## Matching the minimum direct gap of KF (rock salt) to a goal through the pressure

The question here is at which pressure the minimum direct gap of KF (rock salt) reaches 6.890 eV, within 0.050 eV. We answer it with WC calculations in ABINIT. The available settings are limited to 0, 3, 6 and 9 GPa.

Starting at 0 GPa, the result is 6.200 eV. The value from the first run, made at one end of the range of settings, is too low. The remaining candidates all lie on one side of it. Taking 6 GPa next, we get 6.904 eV. The result falls within the tolerance, so the search is finished after two runs. An interpolation between the runs puts exactly 6.890 eV at about 5.88 GPa.